**Searching crystals that contain tantalum for a target effective electron mass**

The effective electron mass of 15 crystals that contain tantalum is calculated one by one with PBE in VASP 6.6.1 until one comes within 0.1 mₑ of 1.5 mₑ. Earlier calculations give the following band gap for each of the candidates.

| candidate | band gap (eV) |
|---|---|
| Ta3N5 (Cmcm) | 1.217 |
| LiTa2AuO6 (R3) | 1.486 |
| SrScTaZnO6 (F-43m) | 0.709 |
| TaSbO5 (I4mm) | 1.685 |
| Sc2TaNbO8 (C2) | 3.317 |
| TaCuO3 (R-3c) | 0.733 |
| SrLi2TaNbO7 (P4/mmm) | 1.607 |
| Rb2TaNbO6 (Fm-3m) | 1.695 |
| LaTaO4 (P2/c) | 3.894 |
| LuTa2AlO8 (P2) | 3.622 |
| LuTaO4 (C2/m) | 3.760 |
| Rb3Ta2NbO9 (P-3m1) | 1.788 |
| LiTaO3 (P4/mbm) | 2.392 |
| Sc6TaNbO14 (C2) | 3.096 |
| LaTi2TaO8 (I-4m2) | 2.517 |

In earlier results for crystals that contain tantalum, a larger effective electron mass is mostly found together with a larger band gap. This helps in picking the next candidate.

The first result is that of LiTaO3: 0.5 mₑ.

The result is too low. Turning to a larger band gap, the next candidate is LaTaO4 (3.894 eV), which gives 1.7 mₑ.

The last two results, joined by a straight line, point to a band gap of about 3.644 eV. Running LuTa2AlO8 (3.622 eV), the nearest remaining, gives 2.6 mₑ.

Against the rule of thumb, LuTa2AlO8 took the result further from the target. The band gap is therefore not all that matters, and the search proceeds. With the value too high, a candidate with a smaller band gap follows. Sc6TaNbO14, whose band gap is 3.096 eV, gives 1.6 mₑ.

The search ends here, as this crystal is the one that was looked for.